Target: a band gap of 2.0 eV (within 0.1 eV) among 15 crystals that contain tellurium. Candidates are calculated one at a time with G0W0@PBE using VASP. The crystal structures were relaxed beforehand with PBEsol.

For every candidate the mean atomic mass is available beforehand:

```
candidate  structure  mean atomic mass (u)
GeSnTe2           Cm                111.63
MgCdHgTe3       P3m1                120.02
MgTe       NiAs type                 75.95
Ba2TeS        P4/mmm                108.58
K2AlInTe4      I-42m                 91.30
Zn4TeS3         P3m1                 60.66
HgTe          P3_121                164.09
NaBiTeSe         R3m                109.64
WTeO6         P4/mmm                 50.93
ZnCdTeSe         R3m                 96.09
Al4TeSeS2         Pm                 47.33
HgTe          P3_221                164.09
Cd2TeSe         P3m1                107.85
CsLiTe        P4/nmm                 89.15
Al2Te3            Cc                 87.35
```

Within crystals that contain tellurium, earlier data link a higher mean atomic mass with a smaller band gap in most cases. This guides the choice, and the rule is not applied beyond crystals that contain tellurium.

1. A first calculation for MgCdHgTe3 yields 0.8 eV.
2. The next candidate, MgTe, has a lower mean atomic mass of 75.95 u and gives 1.6 eV.
3. Linear estimate: a mean atomic mass of about 53.92 u. The nearest remaining candidate, WTeO6 (50.93 u), gives 1.9 eV.

With this result the crystal meets the target of 2.0 eV, after three runs in all.